Search over share of C replaced by B for a target lattice parameter c in Hf2Nb4C5 (C2)

The target is a lattice parameter c of 5.63 Å for Hf2Nb4C5 (C2), with a tolerance of 0.01 Å. We vary the share of C replaced by B and compute each setting with PET-OMat-S in UPET 0.3.1. We restrict the calculations to the settings 0, 40, 60, 80 and 100 %, since the setup admits no others.

Starting at 60 %, we find 5.66 Å. We are above the target and do not yet know the direction, so we probe 0 %. The result is 5.57 Å. A straight line through the last two runs reaches the target at about 40 %. The nearest available setting is 40 %, and it gives 5.63 Å. That meets the tolerance, so no further run is needed.